For TiSiC2 (P3m1), the biaxial strain in the (0001) plane is varied until the volume per atom lies within 0.02 Å³ of 11.56 Å³. The volume per atom at each setting is calculated with PBE in Quantum ESPRESSO 7.5. Runs are available only at -2, -1, 0, +1 and +2 %.

The search starts at 0 %, where the value is 11.79 Å³. The last result is too high. Given that stretching a crystal usually gives it more volume, the search continues with -2 %. The result there is 11.56 Å³. The value falls inside the tolerance, and the search ends here.